### Candidates among point defects in crystals that contain germanium for a chosen gap between filled and empty levels

The search covers 13 point defects in crystals that contain germanium, and ends when a candidate with a gap between filled and empty levels of 1.891 eV, within 0.200 eV, is found. Each HISS calculation is done in the unnamed plane-wave code.

Each candidate's change in volume per atom is already known from earlier work and is given in the table below.

```
candidate    crystal structure                      defect  change in volume (%)
ZnGeO3                    Pnma   P-doped, cell of 40 atoms                  4.58
Mg2GeO4                 spinel  Cd-doped, cell of 56 atoms                  1.59
CaGe2O5                    P-1                      10% Se                  8.72
La2MgGeO6                  R-3  Bi-doped, cell of 70 atoms                  2.98
GeO2                    P3_121                    4.17% Se                  4.58
SiGe9                      I-4  Sn-doped, cell of 40 atoms                  1.51
MgGeO3                     R-3                     16.7% S                 21.26
Ag2HgGeTe3S                 Cm  Se-doped, cell of 32 atoms                  0.81
CaTiGeO5                  C2/c   P-doped, cell of 32 atoms                  4.35
ZnGeAs2                  I-42d  Sn-doped, cell of 32 atoms                  1.50
Cu2HgGeS4               Pmn2_1  Cd-doped, cell of 32 atoms                 −0.04
CdAg2GeTe4               I-42m  Sn-doped, cell of 32 atoms                  1.30
ZnGeSb2                  I-42d  Cd-doped, cell of 32 atoms                  1.25
```

Candidates are picked using a trend seen in earlier results for point defects in crystals that contain germanium, where a larger change in volume per atom mostly goes with a larger gap between filled and empty levels.

The first candidate is Cd-doped ZnGeSb2, with a gap between filled and empty levels of 0.839 eV. This is too low, so a crystal with a larger change in volume per atom is tried next: P-doped ZnGeO3, whose change in volume per atom is 4.58 %. It gives 2.460 eV. A linear estimate from the last two results points to a change in volume per atom of roughly 3.41 %. The closest remaining candidate is Bi-doped La2MgGeO6, at 2.98 %, which gives 1.782 eV. This is the crystal being sought, so the search ends here.